# A search of crystals that contain titanium for a given band gap

Which of 9 crystals that contain titanium reaches a band gap of 1.78 eV, within 0.10 eV? Candidates are calculated one after another with PBEsol in VASP. The candidates and their mean nearest-neighbour distances, from earlier calculations:

```
candidate           mean nearest-neighbour distance (Å)
La2HfTiO7 (Imma)                                 2.0808
Hf2Ti2NbC5 (Imm2)                                2.1965
TiAl3C3 (P6_3/mmc)                               2.0297
TiGe3O6 (P4/mmm)                                 2.0261
ErTiC4 (Pmmm)                                    1.8376
HfTiO4 (I4_1/a)                                  1.8926
Zr2TiSiO8 (I-4m2)                                1.7846
TiTaAl4 (Imma)                                   2.7091
HfTiRu2O8 (P4mm)                                 2.0869
```

Earlier results for crystals that contain titanium mostly pair a larger mean nearest-neighbour distance with a smaller band gap. The next candidate is chosen on that basis. Candidate one, HfTiO4, yields 3.20 eV. The value is too high. HfTiRu2O8, whose mean nearest-neighbour distance is larger at 2.0869 Å, gives 0.73 eV. Linear estimate: mean nearest-neighbour distance near 2.0043 Å. The nearest remaining candidate, TiGe3O6 at 2.0261 Å, gives 1.83 eV. The result lies within the tolerance, so the search stops at this crystal.